Calculations with PET-OMat-S in UPET were run one candidate at a time to find which of 13 crystals of the CsCl type gives a shear modulus of 36.80 GPa within 3.00 GPa. Previously calculated mean nearest-neighbour distances of the candidates are listed below.

```
candidate  mean nearest-neighbour distance (Å)
InRu                                     2.802
HfRu                                     2.808
ZnCu                                     2.563
ZrZn                                     2.893
PdSi                                     2.646
TiZn                                     2.725
MnHg                                     2.885
ZnRh                                     2.618
AlIr                                     2.610
CaPd                                     3.066
InNi                                     2.726
PtBi                                     3.049
HfZn                                     2.859
```

The candidates were ordered using a trend found in earlier results for crystals of the CsCl type: those with a larger mean nearest-neighbour distance mostly had a lower shear modulus. ZnRh was calculated first. Its shear modulus came out at 68.64 GPa. To bring the value down, a larger mean nearest-neighbour distance was needed. InRu, at 2.802 Å, was calculated and returned 67.05 GPa. With the result too high, the search moved to a larger mean nearest-neighbour distance: ZrZn (2.893 Å), which gave 38.39 GPa. The result met the target of 36.80 GPa within the tolerance, so this was the crystal being sought.